Using HSE06@PBE in GPAW 26.7.0, we look for the biaxial strain in the (0001) plane at which AlGa2As2P (P3m1) reaches a band gap of 1.65 eV, allowing a deviation of 0.01 eV. Before these calculations, the structures were relaxed with a different method, PBE. We cannot choose the setting freely, because runs are possible only at -1, -0.5, 0, +0.5 and +1 %.

A first calculation at +1 % yields 1.39 eV. Since the first run, made at the end of the range, gave a value that was too low, every setting that could raise it lies on the same side. We take +0.5 % next and find 1.49 eV. A straight line through the last two runs reaches the target at about -0.30 %. The nearest setting available is -0.5 %, which gives 1.60 eV. The linear estimate from the last two runs is about -0.95 %. The nearest available setting is -1 %, and there the value is 1.65 eV. This agrees with the target within the tolerance, which concludes the search.